## Finding a crystal of chosen band gap among crystals that contain silver

This brief searches 10 crystals that contain silver for a band gap of 1.288 eV within 0.080 eV. Candidates are calculated one by one with WC in ABINIT. Each structure had first been relaxed with PBEsol.

The candidates are listed below with their mean atomic mass, which is already known.

| candidate | structure | mean atomic mass (u) |
|---|---|---|
| NaAgCl2 | Pmmn | 50.4 |
| TiAg | P4/nmm | 77.9 |
| CoAg | P4/mmm | 83.4 |
| AgCl | rock salt | 71.7 |
| AlAg | WC type | 67.4 |
| InAgW2O8 | P2 | 59.9 |
| AlAgS2 | I-42d | 49.7 |
| CuAgB2H8 | P3m1 | 16.8 |
| TiAl2Ag | P-6m2 | 52.4 |
| CdAg3 | Pnnm | 109.0 |

Among crystals that contain silver, a higher mean atomic mass has mostly gone with a smaller band gap in earlier results. The choice follows this.

Candidate one is CoAg: 0.000 eV.

Too low, so the search moves to a lower mean atomic mass and takes NaAgCl2, with 50.4 u. The result is 2.061 eV.

By a linear estimate, the target corresponds to a mean atomic mass of about 62.8 u. Of the remaining candidates, InAgW2O8 is closest at 59.9 u. Its result is 1.316 eV.

The result is close enough to the target, and the search among crystals stops here.